Solving for share of Ti replaced by Pb: the distance to the site's neighbours of Ti2CN (Pmmn)

Which share of Ti replaced by Pb yields a distance to the site's neighbours of 2.14 Å (within 0.03 Å) for Ti2CN (Pmmn)? We answer with r2SCAN calculations in the unnamed code. Only 0, 6.25, 12.5 and 25 % are available as settings for the runs.

The first run, at 6.25 %, gives 2.26 Å.

The value is too high. A single run cannot show the direction, so a second run at 0 % follows and gives 2.13 Å.

This matches the target 2.14 Å within the tolerance, so no further run is needed. The search uses two runs.

If we interpolate between the runs, the value reaches exactly 2.14 Å at about 0.48 %.